Among 10 crystals that contain gold, the aim was to find one with a transverse speed of sound of 0.7 km/s within 0.1 km/s. The transverse speed of sound was calculated for one candidate at a time with MACE-MPA-0 in MACE. Values of the volume per atom from earlier calculations are given for all candidates in the table that follows.

| candidate | structure | volume per atom (Å³) |
|---|---|---|
| GaAuO2 | R-3m | 12.644 |
| In8NiAu | C222 | 24.372 |
| Mg2ZnCdAgAu | P3m1 | 18.822 |
| Ag2AuSn | Pmm2 | 19.516 |
| SrCaAu4O8 | I-4 | 14.105 |
| Zr2AuRhSn2 | R3m | 22.256 |
| AgAuBi8 | C222 | 30.464 |
| Au4TeSe5 | I4/m | 22.080 |
| In3Au | Immm | 25.334 |
| Cs5AuSb2 | R-3m | 46.304 |

Earlier results for crystals that contain gold had shown a tendency for those with a larger volume per atom to have a lower transverse speed of sound, and the search made use of this.

A first calculation for In8NiAu yielded a transverse speed of sound of 1.1 km/s. The next candidate, AgAuBi8, was chosen for its larger volume per atom of 30.464 Å³, because the previous value was too high. It gave 0.7 km/s. This crystal met the requirement, and the search ended after two runs.